**Searching among crystals that contain indium for a given shear modulus**

Among 10 crystals that contain indium, we look for one with a shear modulus of 8.0 GPa, within 1.0 GPa. The shear modulus is calculated with MACE-MPA-0 in MACE 0.3.16 for one candidate after another. Below is the mean nearest-neighbour distance of each candidate, taken from earlier calculations.

```
candidate     structure  mean nearest-neighbour distance (Å)
InAu4Sb           F-43m                                 2.99
Al4InN5            R-3m                                 2.08
AlInBi2             R3m                                 2.82
YSc3In2P5N         C2/m                                 2.48
AlIn3Sb3N           R3m                                 2.34
TiAlIn2SbAs3         Cm                                 2.58
Ga3In3As4P2        C222                                 2.51
AlInCO             P3m1                                 2.02
In3O4             Fd-3m                                 2.24
Na2GaInS4           I-4                                 2.45
```

Earlier results for crystals that contain indium show that those with a larger mean nearest-neighbour distance mostly have a lower shear modulus. We use this to guide the choice. First we calculate AlInBi2 and find 10.5 GPa. Too high, then, and so the next candidate should have a larger mean nearest-neighbour distance. We take InAu4Sb (2.99 Å) and find 8.2 GPa. This is our crystal: InAu4Sb gives 8.2 GPa, which meets the target of 8.0 GPa. The search took two runs.